Which of 11 crystals that contain zirconium has a minimum direct gap of 0.47 eV, within 0.10 eV? To find out, I calculated the minimum direct gap with PBEsol in GPAW for one candidate after another.

For reference, this table shows the formation energy of each candidate from earlier calculations.

| candidate | structure | formation energy (eV/atom) |
|---|---|---|
| SrZrO3 | I4/mcm | -3.383 |
| KZr2AlO6 | Amm2 | -2.855 |
| ZrHfSn2O6 | P4/mmm | -2.403 |
| Zr3Si3N8 | R3 | -1.200 |
| CaZrAl2O6 | Imm2 | -3.164 |
| Sr2ZrSnO6 | P4/m | -2.859 |
| Zr3HfSe8 | Pm | -1.301 |
| BaCaZrHfO6 | Pmmm | -3.307 |
| Mg2ZrTiO6 | Pmm2 | -2.811 |
| La2ZrPbO6 | I-42m | -2.535 |
| Zr2HfGeS8 | C222 | -1.109 |

The choice of candidates follows earlier results for crystals that contain zirconium: there, those whose formation energy is higher mostly have a minimum direct gap that is smaller.

I started with ZrHfSn2O6, whose minimum direct gap came out as 1.68 eV.

Too high. I picked Zr3HfSe8 next, with a higher formation energy of -1.301 eV/atom, and obtained 0.50 eV.

Since this result is within the tolerance, I stopped here. This is the crystal the search was for.